### Picking a crystal by density from among crystals with the cubic Laves structure

Among 13 crystals with the cubic Laves structure, we are looking for one with a density of 11.18 g/cm³, within 0.30 g/cm³. We compute the density for one crystal after another, using PBE in the unnamed code.

We don't have to calculate the mean atomic mass. It is already known for all candidates:

| candidate | mean atomic mass (u) |
|---|---|
| PdGe2 | 84 |
| Cu2Os | 106 |
| Rb2Ru | 91 |
| Sn2Pb | 148 |
| Pd2Ru | 105 |
| Nb2Ag | 98 |
| MgH2 | 9 |
| MgGe2 | 57 |
| Ca2I | 69 |
| TaSi2 | 79 |
| ScAl2 | 33 |
| NaIn2 | 84 |
| BaV2 | 80 |

Earlier results give a useful rule for crystals with the cubic Laves structure: where the mean atomic mass is higher, the density is mostly higher as well. We let this guide the choice. We start with BaV2, and its density comes out as 6.34 g/cm³. As the result falls short of the target, Cu2Os, with a higher mean atomic mass of 106 u, is calculated next and gives 14.16 g/cm³. From the last two results, a straight line says we need a mean atomic mass of roughly 96 u. Among the remaining crystals, Nb2Ag is nearest with 98 u. Its result is 8.70 g/cm³. With the value below the target, Pd2Ru is tried next for its higher mean atomic mass of 105 u. The result is 11.17 g/cm³. This is the one, so we stop the search here.